For CdSe (wurtzite), the question is which pressure brings the lattice parameter c to 7.0193 Å within 0.0030 Å. Calculations with AM05 in Quantum ESPRESSO 7.5 were used to find out. It should be said that runs could only be carried out at 0, 0.5, 1 and 1.5 GPa, and no intermediate settings were considered.

The first run, at 0 GPa, gives 7.0417 Å. It is known that pressure usually shortens the lattice parameters. As the result up to this point was too high, this pointed towards 1 GPa, which gave 6.9986 Å. The last two runs, joined by a straight line, point to about 0.52 GPa. At 0.5 GPa, the closest setting to that, the value is 7.0196 Å. This is within the tolerance, so the search ended here.